This section seeks the biaxial strain in the (100) plane for which AlIn2N3 (Cmc2_1) attains a band gap of 0.38 eV, allowing a deviation of 0.01 eV. The band gap is calculated with PBEsol using VASP 6.6.1. Runs were possible at 0, +0.75, +1.5 and +2.25 % only, and the discussion below is confined to these settings.

Beginning at 0 %, the first run returns 0.67 eV.
An extreme setting was chosen for the first run, and the result exceeds the target. Consequently the search is confined to one side of the range. The next run, at +0.75 %, returns 0.58 eV.
A linear estimate based on the last two runs places the target near +2.42 %. The closest setting that can be used is +2.25 %, and there the result is 0.38 eV.
This lies within the tolerance, and the search therefore ends after three runs.